Target: a shortest interatomic distance of 3.068 Å, within 0.020 Å. Candidates: 11 crystals of two elements. Method: PBE+D3(BJ) in the unnamed plane-wave code, one calculation per candidate.

The table below gives the known mean atomic mass of each candidate.

```
candidate    structure  mean atomic mass (u)
Ta2C            P4/nmm                 124.6
CrCl2       CdCl2 type                  41.0
SnSe2        CdI2 type                  92.2
BN            P6_3/mmc                  12.4
Bi2Te3     tetradymite                 160.2
TaS2               R3m                  81.7
TaS2         CdI2 type                  81.7
InSe               R3m                  96.9
PtTe2            P-3m1                 150.1
Bi2Se3     tetradymite                 131.0
TiTe2        CdI2 type                 101.0
```

For crystals of two elements, earlier data suggest the mean atomic mass and the shortest interatomic distance mostly rise together: a higher mean atomic mass usually means a larger shortest interatomic distance. This steers the search.

We start with TaS2 (CdI2 type). Its shortest interatomic distance comes out at 2.466 Å.

That is too low, so a crystal with a higher mean atomic mass is next: PtTe2, whose mean atomic mass is 150.1 u. It gives 2.706 Å.

Since the value falls short, we turn to Bi2Te3, with a higher mean atomic mass of 160.2 u. The result is 3.068 Å.

This crystal fits the target, and the search ends here.